The question is which of 9 crystals of space group P3m1 that contain phosphorus has a band gap of 0.998 eV, within 0.050 eV. The band gap is calculated with HSE06@PBE in GPAW 26.7.0, one candidate at a time. Before these calculations, all structures were relaxed with PBEsol.

The candidates and their known mean atomic masses are as follows.

| candidate | mean atomic mass (u) |
|---|---|
| RbAu3PI | 139.04 |
| Al3Ga3AsP5 | 43.33 |
| Al2B2PN3 | 18.57 |
| Al2GaP2N | 33.27 |
| AlGaSbP | 62.36 |
| MgGePN | 35.48 |
| Al3AsP2 | 36.30 |
| GaBSbP | 58.32 |
| Al4Ga2As5P | 54.41 |

For crystals of space group P3m1 that contain phosphorus, earlier results link the mean atomic mass to the band gap. A higher mean atomic mass mostly means a smaller band gap. Candidates are chosen accordingly.

The search starts with Al3Ga3AsP5. The calculated band gap is 1.976 eV.

The value lies above the target. So the next candidate should have a higher mean atomic mass. AlGaSbP is chosen, at 62.36 u. Its result is 0.839 eV.

The target should lie near a mean atomic mass of 59.70 u, by a straight line through the last two results. GaBSbP has 58.32 u, the nearest value left. The calculation gives 1.253 eV.

Outcome: no crystal found. Range expected for the mean atomic mass: 58.32 u to 62.36 u. This range follows from the results so far and the search rule. No untried candidate lies within it. Closest result: 0.839 eV, obtained for AlGaSbP. Runs made in total: three runs.